A target electron affinity sought within films with (100) faces

This entry records the search for a crystal, among 12 films with (100) faces, with an electron affinity of 0.664 eV, within 0.100 eV. The electron affinity is calculated with PBE0@PBE in GPAW, one candidate at a time. The crystal structures had been relaxed with r2SCAN before these calculations were performed. For each candidate, the band gap is available from earlier work and appears in the table below.

| candidate | crystal structure | film | band gap (eV) |
|---|---|---|---|
| CaSO4(100) | Cmcm | 10.5 Å | 8.24 |
| Ga2SeS(100) | Pmn2_1 | 9.3 Å | 2.52 |
| P3N5(100) | Imm2 | 5.2 Å | 3.87 |
| AlGaInN3(100) | P2_1 | 9.8 Å | 3.18 |
| KHF2(100) | I4/mcm | 8.4 Å | 9.67 |
| SiGe(100) | Ama2 | 3.9 Å, H-capped | 3.49 |
| CsCSN(100) | Pnma | 11.9 Å | 5.87 |
| Cd2Sn3O8(100) | C2/m | 10.6 Å | 4.03 |
| K2HBrO(100) | P2_1/m | 12.6 Å | 5.67 |
| Cd2TeSe(100) | Pmn2_1 | 6.7 Å | 3.14 |
| SrBrF(100) | P4/nmm | 6.3 Å | 5.51 |
| PbSbS2Br(100) | C2/m | 13.7 Å | 2.39 |

For films with (100) faces, previous results show a tendency for the electron affinity to be smaller where the band gap is larger. This is used to guide the search.

1. The first candidate is CaSO4(100), whose electron affinity comes out as 0.887 eV.
2. With the value too high, KHF2(100) is chosen next for its larger band gap of 9.67 eV. The calculation returns 0.724 eV.

This crystal therefore meets the target of 0.664 eV within the tolerance and is the one sought.